Using GPAW 26.7.0 with HSE06@PBE, I searched for the number of layers at which the band gap of HfS2 (CdI2 type) comes to 2.001 eV, within 0.010 eV. The crystal structures were relaxed with PBE+D3(BJ) beforehand. For this check, the available settings are 1, 2, 3 and 5 layers, so the answer has to come from one of those.

The first calculation, at 2 layers, gives 2.040 eV. That's too high, and one run doesn't show which way to go, so the next is at 3 layers. It gives 1.998 eV. That meets the target of 2.001 eV within the tolerance. The search is finished.